The goal was to identify which of 10 crystals that contain aluminium has a band gap of 1.2 eV to within 0.1 eV. For this purpose, the band gap was calculated with WC in FLEUR MaX-R8.1, one candidate after another. The geometries underlying these results were relaxed with PBE in a preceding step. The mean atomic mass of each candidate is already known and is listed in the following table.

```
candidate                 mean atomic mass (u)
AlInSbAs (P3m1)                          84.62
YAlO3 (cubic perovskite)                 32.78
AlCuAgPt (Pmmm)                          98.37
ScAlIn2N4 (P2/m)                         44.70
La2AlCo2As (P4mm)                        82.93
Al2NiCu (P4/mmm)                         44.05
LaAl2BiO6 (R32)                          49.78
Al4SbAs2P (Amm2)                         51.31
AlSb (zinc blende)                       74.37
LaAlSi (I4_1md)                          64.66
```

Earlier results for crystals that contain aluminium show that those with a higher mean atomic mass mostly have a smaller band gap, and this trend guided the choice among the candidates.

We began with AlCuAgPt, for which the calculation yields 0.0 eV.

This is below the target, so we turned to a crystal with a lower mean atomic mass, namely AlSb (74.37 u), which gives 1.2 eV.

This crystal is therefore the one sought, and the search ended after two runs.